The task was to find the biaxial strain in the (010) plane that brought the band gap of TiCl2F2 (Cmmm) to 1.48 eV, within 0.01 eV. Calculations were done with r2SCAN in VASP 6.6.1. The structures had been relaxed beforehand with r2SCAN+D3(BJ). Runs were possible only at -1, -0.5, 0, +0.5 and +1 %.

At 0 %, the first result was 1.50 eV.

The value was above the target, and the direction was not yet known, so we tried -1 % next. This gave 1.45 eV.

Following a straight line through the previous two runs to about -0.40 %, we ran at the nearest setting, -0.5 %, and obtained 1.48 eV.

That result lay close enough to the target of 1.48 eV, so no further runs were made.